Finding the biaxial strain in the (110) plane that gives Al2Pt (antifluorite) a target volume per atom

The aim is to find the biaxial strain in the (110) plane at which Al2Pt (antifluorite) has a volume per atom of 17.63 Å³ (tolerance 0.01 Å³). Calculations were run with PBE in VASP. The available settings are limited to 0, +0.8, +1.6 and +2.4 %.

The first run, at +1.6 %, gives 17.72 Å³.

It is known that stretching a crystal usually gives it more volume. As the value at this point was too high, 0 % was chosen next and returned 17.51 Å³.

The last two runs, joined by a straight line, point to about +0.91 %. Taking the nearest available setting, +0.8 %, gives 17.63 Å³.

The value is accepted, being within the tolerance, and the search ends.